Among 15 crystals that contain barium, the aim was to find one whose maximum zone-centre phonon frequency without LO shift is 670 cm⁻¹, give or take 20 cm⁻¹. Each candidate was calculated in turn with PBEsol, using the unnamed code.

Earlier calculations already give us the volume per atom for every candidate, listed here:

| candidate | volume per atom (Å³) |
|---|---|
| BaNa2SiSe4 (I-42m) | 27.3 |
| Ba3As2O8 (R-3m) | 15.5 |
| BaSr2Zr3O9 (P-3m1) | 14.3 |
| BaRu2As2 (I4/mmm) | 20.7 |
| BaTiO3 (R-3) | 14.0 |
| BaMgGa (P4/nmm) | 29.4 |
| BaSrHfTiO6 (P4/nmm) | 13.2 |
| BaPIO2 (Cmcm) | 22.2 |
| BaInIO2 (Cmcm) | 25.2 |
| Ba3LaBi2 (Immm) | 40.4 |
| BaZrS3 (Pnma) | 23.5 |
| Ba2ScBiO6 (R-3) | 14.5 |
| BaLi5 (P6/mmm) | 28.1 |
| BaAg2O2 (I4_1/amd) | 18.0 |
| Ba2LuSbO6 (Fm-3m) | 14.5 |

Earlier results for crystals that contain barium show that those with a larger volume per atom mostly have a lower maximum zone-centre phonon frequency without LO shift, and I used that to guide the choice.

The search began with BaLi5, giving 326 cm⁻¹. With the result too low, I turned to BaAg2O2, which has a smaller volume per atom (18.0 Å³), and obtained 526 cm⁻¹. The value falls short, which calls for a smaller volume per atom. BaTiO3, with 14.0 Å³, gave 681 cm⁻¹. With 681 cm⁻¹, BaTiO3 is within range of 670 cm⁻¹, which ended the search after three runs.